For ZnO (zinc blende), the aim is to find the pressure at which the mean nearest-neighbour distance comes to 1.9625 Å within 0.0040 Å. Calculations with PBEsol, carried out in GPAW 26.7.0, settle the matter. The search is confined to the settings 0, 5, 10 and 15 GPa, since these are the only ones at which a run can be made.

At 0 GPa, the starting point, the result is 1.9707 Å.

It is known that pressure usually brings the atoms closer together. With the current value too high, this fixes the side on which the search must continue, and the run with 5 GPa returned 1.9498 Å.

With 0 GPa and 5 GPa adjacent among the available settings and their results lying on opposite sides of 1.9625 Å, no setting remains that could satisfy the tolerance. The nearest result, 1.9707 Å, comes from 0 GPa. A linear estimate between the two suggests that the target would be met at about 2.0 GPa.